Candidates: 8 crystals of space group P31m. Target band gap: 1.365 eV, within 0.060 eV. Method: HSE06@PBE in GPAW, one candidate at a time. The structures were relaxed beforehand with PBEsol.

The table below gives the known mean atomic mass of each candidate.

\begin{tabular}{lr}
\hline
candidate & mean atomic mass (u) \\
\hline
Al3GaB2As6 & 52 \\
AlGa5P6 & 47 \\
MgCd5O6 & 57 \\
AlGa5N6 & 38 \\
AlGa5Sb6 & 92 \\
Al3Ga2BAs6 & 57 \\
AlGa5As6 & 69 \\
AlGa9In2N12 & 44 \\
\hline
\end{tabular}

Earlier results cover crystals of space group P31m. In these, the band gap is mostly smaller where the mean atomic mass is higher. The search uses this as a guide.

The opening candidate, AlGa5P6, yields 2.213 eV. The result is too high. Next is Al3Ga2BAs6, with a higher mean atomic mass (57 u). It gives 1.390 eV. This is the crystal sought. The search ends after two runs.